We look among 10 crystals that contain caesium for a minimum direct gap of 3.6 eV within 0.1 eV, calculating one candidate after another with LDA in GPAW 26.7.0. Structures: relaxed with PBE before these calculations.

Each candidate's mean atomic mass is known beforehand and given below.

| candidate | mean atomic mass (u) |
|---|---|
| Cs2LaLuS4 (C2/m) | 88 |
| Cs3K2Cl5 (P4/mmm) | 65 |
| CsPbCl3 (Pnma) | 89 |
| CsScMo2O8 (P-3m1) | 41 |
| CsPbICl2 (Pmmm) | 108 |
| Cs2Au2I3Cl3 (Fmm2) | 115 |
| CsBaI2Cl (P4/mmm) | 112 |
| Cs3Rb2Cl5 (P4/mmm) | 75 |
| CsPbI3 (Pnma) | 144 |
| Cs3Na2Cl5 (P4/mmm) | 62 |

The choice is guided by earlier results for crystals that contain caesium: a higher mean atomic mass mostly means a smaller minimum direct gap.

Start with CsPbICl2: 2.7 eV. Too low. Next is Cs2LaLuS4, whose mean atomic mass is lower (88 u). Result: 2.1 eV. The rule of thumb fails for Cs2LaLuS4: its result is further from the target. Mean atomic mass does not settle it, so the search continues. To bring the value up, we choose a lower mean atomic mass. CsScMo2O8 has 41 u and gives 3.5 eV. This matches 3.6 eV within the tolerance, so this crystal is the one looked for.